We search 10 sheets that contain bismuth for an electron affinity of 5.166 eV, allowing a deviation of 0.040 eV. The calculations, one candidate at a time, use LDA in CP2K.

The table below lists the mean nearest-neighbour distance of every candidate, taken from earlier calculations.

| candidate | form | mean nearest-neighbour distance (Å) |
|---|---|---|
| Bi4Te3S3 | single layer | 2.888 |
| BiSb3Te4Se2 | single layer | 2.961 |
| MnBi2Te4 | 2 layers | 2.948 |
| BiSbCl6 | single layer | 2.660 |
| BiSbI6 | single layer | 3.015 |
| BiSbBr6 | single layer | 2.809 |
| YBiI6 | single layer | 2.985 |
| Bi2Te3 | parallel, Te over Te | 3.071 |
| BiSbN2F2 | single layer | 2.079 |
| Bi3SbTeSe5 | single layer | 2.851 |

We can guide the search with a trend seen in earlier results for sheets that contain bismuth: where the mean nearest-neighbour distance is larger, the electron affinity is mostly smaller.

Our first choice is BiSbCl6. Its electron affinity is 4.636 eV. That falls short of the target, so we move to BiSbN2F2, which has a smaller mean nearest-neighbour distance of 2.079 Å. The calculation gives 5.146 eV. This is the crystal we wanted, found after two runs.